### Looking for the right maximum zone-centre phonon frequency without LO shift among crystals of three elements

Here we have 15 crystals of three elements, and we want the one whose maximum zone-centre phonon frequency without LO shift is 402 cm⁻¹, within 20 cm⁻¹. We'll compute maximum zone-centre phonon frequency without LO shift candidate by candidate with MACE-MPA-0 in MACE.

Here is the volume per atom of each candidate, from earlier calculations:

| candidate | volume per atom (Å³) |
|---|---|
| CoReSi2 (P2_1) | 12.41 |
| NiCuIr2 (I4/mmm) | 13.01 |
| InTlBi2 (P4/mmm) | 31.09 |
| KAuO2 (P-3m1) | 15.73 |
| TaAlRu2 (P4/mmm) | 14.84 |
| MnPtAs (P4_2/mmc) | 18.38 |
| CuAg2Sn (I-4m2) | 17.82 |
| AlPN2 (R3m) | 10.78 |
| NiCuIr (P3m1) | 12.68 |
| MgCu7O8 (Pm) | 11.67 |
| CoIrRu2 (P-6m2) | 13.41 |
| Co5Si3Ge2 (P4/mmm) | 11.08 |
| Mg2SbBr (R-3m) | 26.62 |
| TaNiSi2 (Pmn2_1) | 13.05 |
| Pb5Te4S (R3m) | 44.19 |

Earlier results for crystals of three elements show that those with a larger volume per atom mostly have a lower maximum zone-centre phonon frequency without LO shift. We can use that to guide the choice.

1. The first candidate is MnPtAs, which gives 230 cm⁻¹.
2. Too low. Next is AlPN2, whose volume per atom is smaller at 10.78 Å³, and it gives 616 cm⁻¹.
3. Fitting a straight line through the last two results, we'd want a volume per atom of roughly 14.99 Å³. TaAlRu2 comes closest among the rest at 14.84 Å³. It gives 352 cm⁻¹.
4. A linear estimate from the last two runs points to a volume per atom of around 14.07 Å³. So next is CoIrRu2, at 13.41 Å³, and the result is 249 cm⁻¹.
5. So CoIrRu2 took us further from the target, even though volume per atom said otherwise. Volume per atom is only a rough guide, and the search continues. Since the result is below the target, we pick Co5Si3Ge2 with its smaller volume per atom of 11.08 Å³. That gives 398 cm⁻¹.

So this is the crystal we were looking for.